# The band gap of crystals that contain selenium: a targeted search

The question addressed here is which of 12 crystals that contain selenium has a band gap of 1.214 eV, within 0.030 eV. The band gap is calculated with mBJ in VASP, one candidate at a time. Prior to these calculations, all structures were relaxed with PBE+D3(BJ).

The table below lists the candidates together with their mean atomic masses, which are already known.

```
candidate,mean atomic mass (u)
HfPtSe4 (P2/m),115
W3MoSe8 (Pmm2),107
Sb2SeSI2 (Pmn2_1),101
Mo4SeS7 (Pm),57
BiSbTeSe2 (R3m),123
InBi2SbTe4Se2 (Cm),132
InBi2SbTe3Se3 (Cm),127
Hf2SeS3 (P3m1),89
BiSbTeSeS (R3m),114
HfSe2 (CdI2 type),112
P2Se3 (Pnma),60
W4Se7S (Cm),110
```

Among crystals that contain selenium, a higher mean atomic mass has mostly gone with a smaller band gap in earlier results, and the search makes use of this.

The first candidate is BiSbTeSe2, whose band gap comes out as 0.689 eV. The result lies below the target. Moving to a lower mean atomic mass, the next candidate is Hf2SeS3, at 89 u, and it gives 1.211 eV. This candidate meets the target of 1.214 eV: Hf2SeS3 gives 1.211 eV. The search required two runs.